### Which strain along [001] under uniaxial stress gives FeCu2GeS4 (I-42m) the wanted transverse strain

At which strain along [001] under uniaxial stress does the transverse strain of FeCu2GeS4 (I-42m) reach -0.59 %, within 0.06 %? We answer this with PBE calculations in the unnamed plane-wave code. The available runs cover -1.6, -0.8, +0.8 and +1.6 % and no other settings.

A first run at -1.6 % yields 0.58 %. The value so far is too high. Since a crystal that is stretched in one direction usually shrinks across it, the next run moves to -0.8 %. It gives 0.29 %. A straight line through the last two runs reaches the target at about +1.63 %. The nearest available setting is +1.6 %, which gives -0.56 %. This is within the tolerance, so the search stops here.

Table of runs to date, in the order performed:

```
strain (%)	transverse strain (%)
-1.6	0.58
-0.8	0.29
1.6	-0.56
```